Which of 9 crystals of two elements has a minimum direct gap of 3.39 eV, within 0.10 eV? We calculate the minimum direct gap one candidate at a time with HISS in the unnamed code.

Each candidate comes with a known mean atomic mass, listed below.

```
candidate  structure  mean atomic mass (u)
CdO        rock salt                  64.2
Al2O3           R-3c                  20.4
BiO2            C2/c                  80.3
Au3N       ReO3 type                 151.2
GeS2           I-42d                  45.6
Ta2O5           Cmmm                  63.1
ZnS              R3m                  48.7
BaO         P6_3/mmc                  76.7
Al2Ru           Fddd                  51.7
```

To choose candidates, we use a trend from earlier results: among crystals of two elements, a higher mean atomic mass mostly comes with a smaller minimum direct gap.

First we compute Al2O3 and find a minimum direct gap of 9.66 eV. The value lies above the target, so the next candidate has a higher mean atomic mass: Au3N at 151.2 u, giving 1.88 eV. The result falls short of the target. Next comes BiO2, whose mean atomic mass is lower at 80.3 u, and it yields 3.32 eV. That matches the target 3.39 eV within the tolerance, and the search stops at this crystal after three runs.